In this example, the question is at which strain along [010] under uniaxial stress the density of Ti6TaWC8 (P2/m) reaches 7.631 g/cm³, within 0.004 g/cm³. To answer it, we run calculations with MACE-MPA-0 in MACE. For this question, the allowed settings are -2.25, -1.5, -0.75 and 0 %. A run at any other setting is not possible.

At 0 %, the first run comes out at 7.542 g/cm³. So far the value is too low. Since stretching a crystal usually lowers its density, the next setting should lie on the side this points to, so we try -1.5 %. It gives 7.602 g/cm³. From the last two runs, a linear estimate puts the target at roughly -2.22 %. We take -2.25 %, the nearest available setting, and obtain 7.631 g/cm³. We are now within the tolerance, which ends the search after three runs.